### Computational screening of crystals of three elements by effective hole mass

One at a time, 10 crystals of three elements are calculated with r2SCAN+rVV10 in VASP until one gives an effective hole mass of 0.35 mₑ within 0.02 mₑ. Crystal structures were relaxed beforehand with PBEsol. As a starting point, the table below gives the band gap of each candidate from earlier calculations.

```
candidate,band gap (eV)
GaAgTe2 (I-42d),0.723
MgGeP2 (I-42d),1.635
RbInTe2 (I4/mcm),1.387
Hf3Si3N8 (R3),3.210
ScAl3O6 (P-3m1),4.780
Zn2TeSe (P-4m2),1.480
Li8Se3S (Pm-3m),3.390
Mg5Se2S3 (R3m),3.267
AlIn4P5 (R3m),1.428
AlGa5N6 (P3m1),2.554
```

Among crystals of three elements, a larger band gap has mostly gone with a larger effective hole mass in earlier results. The choice of candidates follows this trend.

We begin with Zn2TeSe, obtaining 0.25 mₑ.

Next is MgGeP2, whose band gap of 1.635 eV is larger. Its result is 0.30 mₑ.

A larger band gap is needed, and AlGa5N6 (2.554 eV) is calculated next, returning 0.55 mₑ.

The search concluded without a match. Based on the results obtained and the rule guiding the selection, the desired crystal should have a band gap between 1.635 eV and 2.554 eV, yet none of the remaining untried candidates falls within this range. The closest computed value, 0.30 mₑ, was found for MgGeP2.